Using PBEsol in VASP, we look for the strain along [001] under uniaxial stress at which Zr3Hf3N4 (Cm) reaches a uniaxial stress of -2.568 GPa, allowing 0.600 GPa either way. The available settings are -2, -1, +1 and +2 %, and no others can be run.

The first result, at +2 %, is 6.239 GPa.

Given that more stretching needs more tensile stress, and with the last value too high, the search moves on to -1 %. That run gives -2.905 GPa.

The target of -2.568 GPa is met within the tolerance, and the search ends here.